Search over strain along [010] under uniaxial stress for Ti2PdIrSi4 (Pm). Goal: uniaxial stress -0.679 GPa ± 0.100 GPa. Each run uses PET-OMat-S in UPET 0.3.1. The available settings are limited to -1.5, -0.75, +0.75 and +1.5 %.

The search begins at -1.5 %, with a result of -1.383 GPa. The last result was too low. Given that more stretching needs more tensile stress, -0.75 % is chosen next. It yields -0.670 GPa. This meets the target of -0.679 GPa within tolerance, so no further runs are needed. The interpolated setting for exactly -0.679 GPa is about -0.759 %.